**A search among crystals of two elements for a chosen Young's modulus**

Using PET-MAD-S 1.6 in UPET 0.3.1, I calculated the Young's modulus for one candidate at a time, to find which of 13 crystals of two elements reaches 77 GPa within 10 GPa. The table below lists the volume per atom of each candidate, as known from earlier calculations.

| candidate | structure | volume per atom (Å³) |
|---|---|---|
| Al2Pt | antifluorite | 17.2 |
| TaW6 | C2/m | 16.2 |
| ZrO2 | P4_2/mnm | 12.9 |
| HfC | P6_3/mmc | 14.9 |
| YHf2 | R-3m | 25.1 |
| LaSc3 | Fm-3m | 27.4 |
| LuMg | CsCl type | 25.5 |
| AlF3 | ReO3 type | 11.7 |
| SrBi3 | Cu3Au type | 32.1 |
| Na5Li | P-3m1 | 35.3 |
| HfS | WC type | 17.1 |
| GeSn | rock salt | 23.9 |
| LuAg | CsCl type | 21.8 |

Earlier results for crystals of two elements show that those with a larger volume per atom mostly have a lower Young's modulus. I used this to guide the choice of candidates.

The search began with TaW6, which gave 297 GPa.

That is too high, so I took a crystal with a larger volume per atom next: SrBi3, with a volume per atom of 32.1 Å³. It gave 26 GPa.

From a linear estimate through the last two results, a volume per atom of about 29.1 Å³ would be needed. The nearest candidate left was LaSc3, at 27.4 Å³, giving 38 GPa.

To bring the value up, the next crystal needed a smaller volume per atom. I took YHf2, with 25.1 Å³, and the result was 105 GPa.

The last two results, taken on a straight line, point to a volume per atom of about 26.1 Å³. With 25.5 Å³, LuMg comes nearest of the remaining candidates, and its result was 73 GPa.

This crystal is therefore the one sought, found after five runs.